Using PBEsol in GPAW, we calculate the band gap of 9 crystals of space group R3 that contain oxygen one by one until one reaches 2.691 eV within 0.200 eV. The following table collects the formation energy of the candidates, taken from earlier calculations.

```
candidate   formation energy (eV/atom)
TiMn2BiO6                       -1.839
HfCd2GeO6                       -2.008
TiCo2SnO6                       -1.638
Y3AlO6                          -3.419
HfZn2SiO6                       -2.391
Ti2ZnNiO6                       -2.278
WSi3Pb3O12                      -2.142
Sc3AlO6                         -3.440
Co3TeO6                         -0.829
```

Earlier results for crystals of space group R3 that contain oxygen show that those with a higher formation energy mostly have a smaller band gap. This guides the choice of candidates.

1. Our first calculation, on Ti2ZnNiO6, returns 1.179 eV.
2. Too low. The next candidate, Y3AlO6, has a lower formation energy (-3.419 eV/atom) and yields 4.587 eV.
3. Too high. The next candidate, HfZn2SiO6, has a higher formation energy (-2.391 eV/atom) and yields 3.434 eV.

The screening stops at this point. For the target of 2.691 eV, the results so far and the guiding rule call for a formation energy between -2.391 eV/atom and -2.278 eV/atom. None of the candidates still untried lies in that interval. Of the crystals computed, HfZn2SiO6 comes closest, with 3.434 eV.